## Which of the sheets that contain chlorine has the wanted electron affinity?

Here the question is which of 8 sheets that contain chlorine has an electron affinity of 3.73 eV, within 0.09 eV. To answer it, I calculate the electron affinity with LDA in GPAW 26.7.0, one crystal at a time. For the structures themselves I relied on a prior relaxation with r2SCAN+D3(BJ).

I start from the band gap of each candidate, known from earlier calculations:

| candidate | form | band gap (eV) |
|---|---|---|
| Cd3Br4Cl2 | 2 layers | 3.1 |
| MgCl2 | 3 layers | 4.1 |
| CdCl2 | 4 layers | 3.4 |
| AlClO | single layer | 5.8 |
| BeCl2 | 2 layers | 6.1 |
| AlCl3 | 4 layers | 5.2 |
| YCl3 | 2 layers | 4.5 |
| ScAlCl6 | 2 layers | 3.6 |

Within sheets that contain chlorine, the earlier data show that a larger band gap usually means a smaller electron affinity. This guides which crystal I look at next.

My first calculation is for CdCl2, and it gives 4.79 eV. Since the value is too high, I choose a crystal with a larger band gap, namely MgCl2 at 4.1 eV. Its result is 3.79 eV. This crystal meets the requirement, so no further candidates need to be checked.